**Selection of films with (101) faces by work function**

Among 11 films with (101) faces, one is sought whose work function equals 3.9 eV, to within 0.1 eV. Candidates are calculated one after another with PBE, using VASP 6.6.1.

Previous calculations have established the mean nearest-neighbour distance of each candidate, and these values are summarized in the table.

| candidate | crystal structure | film | mean nearest-neighbour distance (Å) |
|---|---|---|---|
| MoN(101) | I4/mmm | 11.0 Å | 1.9929 |
| WSi2(101) | I4/mmm | 12.0 Å | 2.5767 |
| Nb2WMo2(101) | I4/mmm | 12.6 Å | 2.6790 |
| PdPt(101) | P4/mmm | 11.4 Å | 2.7644 |
| CoPt(101) | P4/mmm | 13.1 Å | 2.5855 |
| In3Ag2Au(101) | – | 9 Å, Au at the surface | 2.8495 |
| Zr4CuHg(101) | P4/mmm | 6.2 Å | 2.9052 |
| Co2B(101) | I4/mcm | 8.1 Å | 2.0599 |
| Ta2Co(101) | I4/mcm | 9.7 Å | 2.5159 |
| CuO(101) | – | 10 Å, O at the surface | 1.9002 |
| Zr2Zn(101) | I4/mmm | 15.8 Å | 2.9160 |

Prior results for films with (101) faces suggest that the work function is mostly smaller where the mean nearest-neighbour distance is larger, and the search makes use of this relation. The first calculation concerns PdPt(101) and yields a work function of 5.4 eV. The value lies above the target. The next candidate is therefore Zr2Zn(101), with a larger mean nearest-neighbour distance of 2.9160 Å, and its calculation yields 3.4 eV. Joining the last two results by a straight line indicates a mean nearest-neighbour distance of roughly 2.8781 Å for the target. The nearest remaining candidate is Zr4CuHg(101) (2.9052 Å), which gives 3.4 eV. This result is too low, so a crystal with a smaller mean nearest-neighbour distance is taken next: In3Ag2Au(101), whose mean nearest-neighbour distance is 2.8495 Å. It gives 3.9 eV. This crystal is therefore the one sought, and the search concludes.